For AlRu (CsCl type), which thickness of a film with (110) faces brings the mean nearest-neighbour distance to 2.5819 Å, within 0.0010 Å? We calculate it with PET-OMat-S, using UPET. Only 4.2, 6.3, 8.4 and 10.5 Å are possible settings for a run here.

Run one, at 4.2 Å: 2.5622 Å.
The first run used a setting at the end of the range. Its result was too low. Only settings on one side remain. The next run uses 6.3 Å. It gives 2.5788 Å.
That step went the right way but not far enough, so we go on to 8.4 Å. It gives 2.5822 Å.
The result matches 2.5819 Å within the tolerance, which ends the search after three runs.